Among 12 crystals that contain strontium, I looked for one with a longitudinal speed of sound of 8.741 km/s within 0.200 km/s, calculating the longitudinal speed of sound with PBEsol in GPAW 26.7.0 for one candidate at a time. The following table gives the previously calculated volume per atom for each candidate.

```
candidate,volume per atom (Å³)
SrBr2 (fluorite),32.61
Sr3PbO (Pm-3m),26.91
Sr2WMoO8 (I-4),14.39
Sr3BiAs (Pm-3m),39.03
SrIn2 (P6/mmm),28.65
LiSrH3 (cubic perovskite),10.68
CsSrBrCl2 (P4mm),37.67
SrMgO2 (P4/mmm),13.87
Sr3BiP (Pm-3m),37.08
SrLi2GeS4 (I-42m),20.54
SrMgTi2O6 (Fm-3m),11.46
CsSrBr2Cl (Pm),39.36
```

I chose candidates using a trend seen in earlier results for crystals that contain strontium: those with a larger volume per atom mostly have a lower longitudinal speed of sound. I began with SrBr2 and found a longitudinal speed of sound of 3.339 km/s. The result lies below the target, which calls for a smaller volume per atom. I took SrMgTi2O6, at 11.46 Å³, and its calculation gave 8.687 km/s. This agrees with 8.741 km/s within the tolerance, so no further candidates needed to be examined.